At which thickness of a film with (11-20) faces does the ionisation energy of AlInAs2 (P3m1) come to 5.748 eV, within 0.020 eV? I used r2SCAN calculations in VASP to find out. My runs can be set up at 4.1, 6.2, 8.3 and 10.4 Å and nowhere else.

My first run was at 8.3 Å, and the result is 5.532 eV. The value is too low. With a single run the direction is not yet clear, so I tried 4.1 Å next, which gives 5.749 eV. This is within the tolerance, so I ended the search here.